Screening films that contain oxygen for a given electron affinity

Which of 13 films that contain oxygen has an electron affinity of 3.4 eV, within 0.2 eV? The electron affinity is calculated with r2SCAN+D3(BJ) in the unnamed plane-wave code, one candidate at a time. The structures used here come from a prior relaxation with r2SCAN.

The table lists the band gap of every candidate, taken from earlier calculations.

```
candidate	crystal structure	film	band gap (eV)
LuGaO3(11-20)	R3c	10.8 Å	3.367
ZrTiO4(110)	C2/m	7.4 Å	3.718
Sr2HfSiO6(110)	Fm-3m	5.5 Å	2.020
La3LuO6(010)	Cm	7.7 Å	3.235
SrBiIO2(100)	Cmcm	5.9 Å	3.144
CdSnO3(11-20)	R-3	8.2 Å	1.706
Zn2CuAs2O8(001)	P-1	6.3 Å	1.682
Sr2GaSbO6(100)	I4/m	8.3 Å	1.715
Ga2O3(001)	C2/m	16.9 Å	1.751
Al2Ga2GeO8(001)	C2/m	22.9 Å	2.191
KSbO3(10-11)	R-3	9.1 Å	3.176
WSnO4(110)	I4_1md	9.5 Å	2.094
Nb2Cu3O8(001)	P-1	5.8 Å	0.502
```

Previous results on films that contain oxygen indicate that the electron affinity is mostly smaller when the band gap is larger. This trend directs the search.

For Sr2GaSbO6(100), the first candidate, the electron affinity is 4.5 eV. Since the value is above the target, the search moves to a larger band gap. Al2Ga2GeO8(001), at 2.191 eV, yields 4.8 eV. The result for Al2Ga2GeO8(001) runs against the expected trend. The band gap does not fully determine the outcome. Further candidates follow. Since the value is above the target, the search moves to a larger band gap. KSbO3(10-11), at 3.176 eV, yields 1.7 eV. Below target, so the next candidate is SrBiIO2(100), with a smaller band gap of 3.144 eV. It gives 3.4 eV. The crystal meets the criterion, so no further candidate is needed. Total: four runs.